The task was to set the share of Si replaced by Ge so that SiO2 (P4_12_12) had a density of 3.386 g/cm³, within 0.070 g/cm³. Calculations with MACE-MPA-0+D3(BJ) in MACE 0.3.16 answered it. Runs were possible only at 0, 25, 50, 75 and 100 %.

First we tried 100 %. That gave 3.884 g/cm³. The first run sat at the edge of the available settings, and its value came out too high. That left one side to search. 75 % came next and gave 3.526 g/cm³. The result improved but did not reach the target. At 50 %, further along, we got 3.173 g/cm³. No setting met the tolerance. The target of 3.386 g/cm³ lay between the results of two neighbouring settings, 50 % and 75 %. Of the two, 75 % came closer, with 3.526 g/cm³. Joining the two results by a straight line gave about 65 % for the target.